### Adjustment of biaxial strain in the (010) plane for a prescribed density of Na2SiO3 (Cmc2_1)

Sought: the biaxial strain in the (010) plane that gives Na2SiO3 (Cmc2_1) a density of 2.55 g/cm³, within 0.01 g/cm³. All runs were made with WC in SIESTA. No settings other than -1, 0, +1 and +2 % were considered in the calculations.

The first run, at -1 %, gives 2.64 g/cm³. The next run used +1 %, which gave 2.58 g/cm³. This setting was chosen on the side indicated by physics, since stretching a crystal usually lowers its density and the preceding value was too high.

A linear estimate through the last two results gives about +2.0 %. The closest available setting, +2 %, is used next and yields 2.55 g/cm³. The target 2.55 g/cm³ is thereby reached within the tolerance, and no further runs were made.

A complete record of the runs, arranged in the order in which they were made, is given in the table below.

| strain (%) | density (g/cm³) |
|---|---|
| -1 | 2.64 |
| 1 | 2.58 |
| 2 | 2.55 |